For MoP (WC type), we search for the shear strain between [1-100] and [11-20] that brings the mean nearest-neighbour distance to 2.4689 Å, accepting any result within 0.0005 Å. All runs use LAK in VASP. Runs are available at 0, +1.12, +2.25 and +3.38 % and at no other settings.

A first calculation at 0 % returns 2.4727 Å.

With the first run at a limit of the range and its value too high, the remaining choices all lie on one side. The run at +1.12 % yields 2.4690 Å. This is within the tolerance, so the search is complete.